### Adjustment of the pressure for a chosen lattice parameter c of PdS (P4_2/m)

At what pressure does the lattice parameter c of PdS (P4_2/m) come to 6.512 Å, within 0.007 Å? Calculations with PBEsol in Quantum ESPRESSO provide the answer. Only a fixed set of settings could be run, namely 0, 3, 6 and 12 GPa.

A first run at 0 GPa resulted in 6.589 Å. It is known that pressure usually shortens the lattice parameters. Because the current value was too high, this pointed to 3 GPa as the next setting, and the run there gave 6.549 Å.

The last two runs, joined by a straight line, point to about 5.8 GPa. I therefore calculated at 6 GPa and obtained 6.515 Å. This falls within the tolerance, and the search was complete.